### How the mean nearest-neighbour distance of Ga6In2Te3Se5 (P3m1) depends on pressure: status of the search

My target is a mean nearest-neighbour distance of 2.542 Å for Ga6In2Te3Se5 (P3m1), with a tolerance of 0.001 Å. I vary the pressure and calculate each setting with PBE+D3(BJ) in VASP. I can only run calculations at the following settings: 0, 0.5, 1 and 2 GPa.

My first calculation was at 0 GPa. The result is 2.549 Å. The value so far was too high. Since pressure usually brings the atoms closer together, I moved to 0.5 GPa, on the side this points to, and obtained 2.542 Å. This is within the tolerance, so I stopped the search after two runs.